The task is to find, among 14 crystals that contain aluminium, a crystal whose formation energy is -1.114 eV/atom within 0.100 eV/atom. Each candidate is calculated in turn with PBE, using Quantum ESPRESSO 7.5. The mean nearest-neighbour distance of every candidate is already known from earlier calculations. The table lists these values.

| candidate | mean nearest-neighbour distance (Å) |
|---|---|
| AlNO4 (P3_221) | 1.4486 |
| TiCrAlC (P-3m1) | 2.1930 |
| Al3InAs2P2 (Fmm2) | 2.4386 |
| Sc2AlGaO6 (Cm) | 1.9119 |
| La2AlCoO6 (P4/mmm) | 2.0651 |
| AlF3 (R-3c) | 1.8263 |
| AlGaB2N4 (Pm) | 1.6531 |
| Sc2AlInN4 (Pmmm) | 2.1694 |
| Al3InN4 (Cmmm) | 2.0827 |
| Al2CoCu (Cmme) | 2.5039 |
| MnAl4Ag (I4/mmm) | 2.5854 |
| MgAl2O4 (spinel) | 1.9436 |
| ScAlN2O8 (C2) | 1.4660 |
| SrHfAl2O6 (P4/mmm) | 1.9947 |

Among crystals that contain aluminium, a larger mean nearest-neighbour distance mostly goes with a higher formation energy, as earlier results show. The search uses this to pick candidates.

The calculation for AlF3, the first candidate, gives -3.597 eV/atom. Too low, so we move to a larger mean nearest-neighbour distance. For MnAl4Ag, with 2.5854 Å, the result is -0.017 eV/atom. A straight line through the last two results puts the target at a mean nearest-neighbour distance of about 2.3528 Å. Of the remaining candidates, Al3InAs2P2 comes nearest, at 2.4386 Å, and gives -0.470 eV/atom. Linear estimate for the mean nearest-neighbour distance: about 2.2299 Å. The nearest remaining candidate, TiCrAlC at 2.1930 Å, gives -0.469 eV/atom. The rule of thumb fails for TiCrAlC, whose result moved away from the target. The mean nearest-neighbour distance is therefore not the only thing that counts. To come down, we choose SrHfAl2O6, whose mean nearest-neighbour distance is smaller, at 1.9947 Å. Its result is -2.892 eV/atom. Joining the last two results by a straight line gives a mean nearest-neighbour distance of about 2.1402 Å. Among those left, Sc2AlInN4, at 2.1694 Å, is nearest. Its result is -1.081 eV/atom. That meets the tolerance. The search ends here after six runs.